Selecting from crystals of space group P3m1 by band gap

We look among 12 crystals of space group P3m1 for one with a band gap of 2.19 eV, within 0.20 eV. The candidates are calculated one after the other with G0W0@LDA, using ABINIT 10.8.3. The geometries were not relaxed with the method used here but beforehand with r2SCAN.

The mean atomic mass of each candidate is known already. The values are these:

```
candidate  mean atomic mass (u)
Al2InAs3                     66
YScO3                        36
Zn3SeS2                      57
GaAlN2                       31
InAlSb2                      96
InAlN2                       42
AlBN2                        16
Al3InN4                      31
GaAl3N4                      26
AlIn2AsP2                    66
Cd3SeS2                      80
YAlO3                        33
```

The choice is guided by earlier results for crystals of space group P3m1, in which those with a higher mean atomic mass mostly have a smaller band gap.

Starting with GaAl3N4, we obtain a band gap of 4.88 eV. As the result lies above the target, the next choice is Zn3SeS2, with a higher mean atomic mass of 57 u. It gives 2.29 eV. This crystal is therefore the one we were looking for, and no further candidates need checking.